At which biaxial strain in the (100) plane does the volume per atom of InAu7O4 (C2/m) reach 19.632 Å³, within 0.005 Å³? Calculations with PBE in GPAW answer this. Runs are possible at 0, +1, +2 and +3 %, and not at any setting in between.

Starting at 0 %, the calculation gives 19.537 Å³. It is known that stretching a crystal usually gives it more volume. As the value obtained so far is too low, the search moves to +2 %, and the result there is 19.616 Å³.

Moving on in the same direction, the next run at +3 % gives 19.634 Å³. The result lies within the tolerance, and the search stops here.

The table below lists every run described above, in the order in which it was made.

| strain (%) | volume per atom (Å³) |
|---|---|
| 0 | 19.537 |
| 2 | 19.616 |
| 3 | 19.634 |